## Searching crystals that contain lithium for a given effective hole mass

Among 11 crystals that contain lithium, we are looking for one with an effective hole mass of 0.23 mₑ, within 0.05 mₑ. We compute the effective hole mass for one crystal after another, using PBEsol in Quantum ESPRESSO 7.5. We start from what earlier calculations tell us about the band gap of each candidate:

| candidate | structure | band gap (eV) |
|---|---|---|
| LiNbS3 | R-3 | 0.905 |
| Rb3LiI4 | Pm-3m | 3.225 |
| Li3InH8N4 | I-4 | 1.226 |
| LiAu7O4 | C2/m | 0.408 |
| LiSe2C | P2_1/c | 0.453 |
| Cs2LiGaCl6 | R-3m | 3.067 |
| LiSbSe2 | P3m1 | 0.381 |
| LiInH2F2 | R3m | 1.976 |
| Li8Te3O | Pm-3m | 1.423 |
| Li4HI3 | Pm-3m | 3.310 |
| LiTaSe2 | P6_3/mmc | 0.627 |

Among crystals that contain lithium, earlier results show that a larger band gap mostly comes with a larger effective hole mass. This guides which candidate we try next.

Our first choice is LiInH2F2, and we get 0.80 mₑ.

The result exceeds the target. The next choice, LiTaSe2, has a smaller band gap of 0.627 eV and gives 0.73 mₑ.

Too high. LiSbSe2, whose band gap is 0.381 eV, is smaller in band gap and gives 0.07 mₑ.

A straight line through the last two results puts the target at a band gap of about 0.441 eV. Of the crystals left, LiSe2C comes closest with 0.453 eV, and it gives 0.83 mₑ.

The result exceeds the target, so a smaller band gap is needed. LiAu7O4 has 0.408 eV and gives 0.25 mₑ.

That matches the target of 0.23 mₑ, and we can stop after five runs.